Suppose we need the volume per atom of Co5RhW2 (Amm2) to be 12.59 Å³, to within 0.03 Å³. At which biaxial strain in the (100) plane does that happen? Calculations with PET-OMat-S in UPET can tell us. You cannot pick any value you like here. Runs are possible at 0, +1, +2 and +3 %, and at no other settings.

As a first run, we take 0 %. This gives 12.07 Å³. So far the value is too low. Since stretching a crystal usually gives it more volume, the next setting should lie on the side this points to, so we try +2 %. It gives 12.41 Å³.

A straight line through the last two runs reaches the target at about +3.1 %. The nearest available setting is +3 %, which gives 12.58 Å³. This result is close enough to the target of 12.59 Å³, and the search stops here after three runs.